# Target minimum direct gap for HfS2 (CdI2 type): search over biaxial strain in the (0001) plane

This search targets a minimum direct gap of 2.861 eV, within 0.005 eV, for HfS2 (CdI2 type), varying the biaxial strain in the (0001) plane. All runs use G0W0@LDA in ABINIT 10.8.3. All structures were relaxed with PBE+D3(BJ) before these calculations. Runs can be performed at -0.8, 0, +0.8 and +1.6 %, and at no other setting.

The search starts at +1.6 %, with a result of 2.919 eV. The first run used the extreme setting at one end of the available range, and its value was already too high. Only settings on one side of it could therefore bring the value down, and the next run used +0.8 %, which gave 2.872 eV. Not far enough yet, though in the right direction. At −0.8 %, further along, the result is 2.799 eV. Since the results at −0.8 % and +0.8 % bracket the target, a run is made at 0 %, which lies between them. It gives 2.845 eV. Neither 0 % nor +0.8 % gives a result within the tolerance of the target value, although the target of 2.861 eV lies between their results and no setting lies between them. The best available result is 2.872 eV, at +0.8 %. By linear interpolation, the target would be reached near +0.47 %.